## Crystals of space group Imm2 screened by mean nearest-neighbour distance

Which of 11 crystals of space group Imm2 has a mean nearest-neighbour distance of 2.3677 Å, within 0.0200 Å? We calculate the mean nearest-neighbour distance with LDA in VASP, one candidate at a time.

The following table lists the candidates together with their known mean atomic mass.

\begin{tabular}{lr}
\hline
candidate & mean atomic mass (u) \\
\hline
GeSn2Pb2 & 144.9 \\
Ga2In3Sb3As2 & 99.9 \\
In2BAsP2 & 62.9 \\
ZnCdHgS3 & 79.1 \\
Hf4Nb3 & 141.8 \\
Al3AsP2 & 36.3 \\
ZnCd2Te2S & 96.2 \\
WMo3N4 & 66.0 \\
SrCaTi2O6 & 31.9 \\
Hf4W3 & 180.8 \\
SiSn & 73.4 \\
\hline
\end{tabular}

The choice is guided by earlier results for crystals of space group Imm2, in which a higher mean atomic mass mostly goes with a larger mean nearest-neighbour distance. Starting with Hf4Nb3, we obtain 2.7598 Å. The value is too high. SiSn, whose mean atomic mass is lower at 73.4 u, comes next and gives 2.5212 Å. Because the last result is too high, the next choice is Al3AsP2, a crystal with a lower mean atomic mass (36.3 u). It gives 2.3693 Å. With this result inside the tolerance, the search stops here, after three runs.